Among 12 crystals that contain gallium, we look for one with a band gap within 0.08 eV of 0.89 eV. Calculations with SOGGA11 in VASP are run for one candidate at a time. The mean nearest-neighbour distance of the candidates, from earlier calculations, is as follows.

\begin{tabular}{lrr}
\hline
candidate & structure & mean nearest-neighbour distance (Å) \\
\hline
AgGaS2 & I-42d & 2.3768 \\
Ga4BiP3 & P-43m & 2.4331 \\
Ga4SbP3 & P-43m & 2.4187 \\
V2GaC & P6\_3/mmc & 2.2219 \\
AlGa3Sb4 & Amm2 & 2.6609 \\
ScGaN2 & P4/nmm & 2.0707 \\
BaAlGaO4 & P6\_3 & 1.9450 \\
GaN & wurtzite & 1.9457 \\
InGaZnO4 & R3m & 2.0076 \\
AlGa3P4 & Amm2 & 2.3606 \\
Ga2Mo3 & P4/mbm & 2.5533 \\
Ga4AsP3 & P-43m & 2.3807 \\
\hline
\end{tabular}

For crystals that contain gallium, earlier results show that mean nearest-neighbour distance and band gap mostly move in opposite directions: a larger mean nearest-neighbour distance usually means a smaller band gap. The choice follows from this. For the first candidate, V2GaC, the calculation gives 0.00 eV. Since the value is too low, we choose InGaZnO4, whose mean nearest-neighbour distance is smaller, at 2.0076 Å. Its result is 1.57 eV. A linear estimate based on the last two results points to a mean nearest-neighbour distance of about 2.1004 Å. We take ScGaN2, whose mean nearest-neighbour distance of 2.0707 Å is closest among those left, and get 0.61 eV. We can now state the result of the search. Based on what has been computed and on the rule that directed the choices, the mean nearest-neighbour distance we are looking for lies between 2.0076 Å and 2.0707 Å. No untried candidate falls within these limits. The closest result remains that of ScGaN2, at 0.61 eV.